### Finding a crystal with a set shear modulus among crystals of space group C2 that contain nitrogen

The aim is to find, among 13 crystals of space group C2 that contain nitrogen, a crystal with a shear modulus of 92.2 GPa, to within 5.0 GPa. Each candidate is calculated in turn with PET-OMat-S in UPET. I start from the formation energies of the candidates, which earlier calculations provide:

| candidate | formation energy (eV/atom) |
|---|---|
| Ta3Nb3C2N4 | -0.8447 |
| Si3GeSn2N8 | -0.4284 |
| Si3Pb3N8 | 0.0957 |
| Ge3Sn3N8 | 0.1405 |
| YScIn2N4 | -0.7738 |
| Sc2Al2GaInN6 | -0.9297 |
| Al2In5N7 | -0.3570 |
| Ta2W2MoN5 | -0.6631 |
| Ga2In4As5N | -0.1476 |
| Ta2Nb4CN2 | -0.7690 |
| Mg3Zn3Ga4N8 | -0.2931 |
| TaNb3N4 | -1.1627 |
| Si3Ge3N8 | -0.5544 |

For crystals of space group C2 that contain nitrogen, earlier results show formation energy and shear modulus mostly moving in opposite directions: a higher formation energy usually means a lower shear modulus. I pick candidates accordingly. The first candidate is Ta2W2MoN5, and its shear modulus comes out as 172.3 GPa. The result is above the target. Next is Ga2In4As5N, whose formation energy is higher at -0.1476 eV/atom. It gives 29.5 GPa. The linear estimate from the last two runs is a formation energy near -0.3739 eV/atom. The closest remaining candidate is Al2In5N7, at -0.3570 eV/atom. It gives 69.0 GPa. A straight line through the last two results puts the target at a formation energy of about -0.4800 eV/atom. Of those left, Si3GeSn2N8 comes nearest (-0.4284 eV/atom), and it gives 95.3 GPa. This crystal fits the requirement. Search complete.